For Ba3B2As4 (P2_12_12_1), we search for the pressure at which the minimum direct gap equals 1.1 eV within 0.1 eV. All runs use revPBE+D3(BJ) in CP2K 2026.2. All structures were relaxed with PBEsol before these calculations. Runs are possible at 0, 2, 4, 6 and 8 GPa, and at no other setting.

The first run, at 0 GPa, gives 1.5 eV. We start at the end of the available settings, and the value comes out too high. The remaining settings all lie on one side, so we take 4 GPa next and find 1.0 eV. We accept this result, since it falls within the tolerance around the target 1.1 eV. The search ends after two runs. Between the runs, an interpolation places the exact value of 1.1 eV near 3.20 GPa.